The task is to determine the strain along [100] under uniaxial stress that brings the transverse strain of Ga2Tl2Te3Se (Fmm2) to -0.228 % ± 0.040 %, by calculations with LDA in CP2K. Results can be obtained at -1.5, -0.75, +0.75 and +1.5 %, but not at intermediate settings.

At -1.5 %, the starting point, the result is 0.426 %. The current result is too high, and a crystal that is stretched in one direction usually shrinks across it. This points to -0.75 % as the next setting. The run there gives 0.198 %. A linear estimate from the last two results puts the target near +0.65 %. The closest setting available, +0.75 %, gives -0.234 %. This is within the tolerance, and the search ends.